Using PBE in GPAW 26.7.0, we look for the biaxial strain in the (001) plane that brings the band gap of CaSe (rock salt) to 1.90 eV, allowing a tolerance of 0.01 eV. Before these calculations, the crystal structures had been relaxed with PBEsol. No settings other than -3, -2, -1 and 0 % were considered in the runs.

The first run, at 0 %, gives 2.00 eV. With the extreme setting already giving too high a value, the search can only proceed in one direction. The next run therefore uses -1 %, and the value it gives is 1.95 eV. A linear estimate from the last two results places the target near -2.0 %. We therefore run at -2 %, the closest available setting, and obtain 1.90 eV. This meets the target of 1.90 eV within the tolerance, which concludes the search after three runs.